This section identifies which of 11 films that contain germanium reaches an ionisation energy of 8.744 eV to within 0.100 eV. Each candidate is calculated in turn with optB88-vdW in CP2K 2026.2. All structures used here were relaxed beforehand with PBE.

Earlier calculations provide the band gap of each candidate, listed as follows.

| candidate | crystal structure | film | band gap (eV) |
|---|---|---|---|
| GeSn(110) | zinc blende | 11.0 Å, H-capped | 0.328 |
| TiGe2O6(001) | C2 | 11.7 Å | 3.523 |
| SiGe4(100) | C2/m | 17.4 Å, H-capped | 0.620 |
| Pt3Ge2(100) | Cmcm | 3.5 Å | 0.207 |
| In2Ge2O7(110) | C2/m | 5.3 Å | 1.495 |
| Ge4SnC(11-20) | P3m1 | 7.8 Å | 0.171 |
| ZnGeN2(100) | Pna2_1 | 5.5 Å | 1.456 |
| SiGe3(11-20) | P3m1 | 8.0 Å, H-capped | 1.447 |
| GeO2(001) | – | 9 Å, O at the surface | 0.512 |
| Ge2SnTeSe2(11-20) | P3m1 | 4.2 Å | 1.028 |
| SiGeO4(001) | P2_1 | 14.3 Å | 2.586 |

For films that contain germanium, earlier results indicate that the ionisation energy is mostly higher where the band gap is larger. This trend guides the search.

1. The first candidate is GeSn(110), with a calculated ionisation energy of 4.701 eV.
2. To raise the result, we select SiGeO4(001), with a larger band gap of 2.586 eV. Its value is 8.274 eV.
3. Since the result falls short of the target, the next candidate has a larger band gap. This is TiGe2O6(001) (3.523 eV), which gives 8.679 eV.

This crystal is therefore the one sought, found after three runs.